# Which of the crystals that contain silver has the wanted effective hole mass

Aim: among 13 crystals that contain silver, find one with an effective hole mass of 0.8 mₑ, within 0.1 mₑ. Candidates are calculated one by one with r2SCAN in VASP. Earlier calculations give the band gap of each candidate:

```
candidate     structure  band gap (eV)
TlAgTe           P4/nmm          0.726
Ta4Ag2O11          R-3c          2.819
Sc3AgAs2Te2       P-4m2          1.115
In2Ag2TeSe3          C2          0.402
ScAgSe2      P2_12_12_1          1.077
NaAgGeS3           P2_1          1.863
Ba2CuAg3O4         C2/m          1.982
Mn2GaAgSe4        I-42m          0.859
AlGaAg2Te4          I-4          1.142
MgCuAgSiSe4         I-4          1.141
Ag2ClF           P4/mmm          0.658
ZnCuAgSiS4          I-4          1.556
TaNbAg2O6            R3          2.260
```

Since a larger band gap has mostly meant a larger effective hole mass for crystals that contain silver in earlier results, the next candidate is picked by its band gap.

Starting with ScAgSe2, the calculated effective hole mass is 0.6 mₑ.

To go up, the next choice is AlGaAg2Te4, whose band gap of 1.142 eV is larger. It gives 0.2 mₑ.

The result for AlGaAg2Te4 moved away from the target, against the rule of thumb, so band gap is not all that counts. The search goes on. Since the result falls short of the target, the next candidate is chosen with a larger band gap. This is Ba2CuAg3O4, with a band gap of 1.982 eV, and its calculation yields 0.8 mₑ.

That matches the target of 0.8 mₑ, so this is the crystal sought, found after three runs.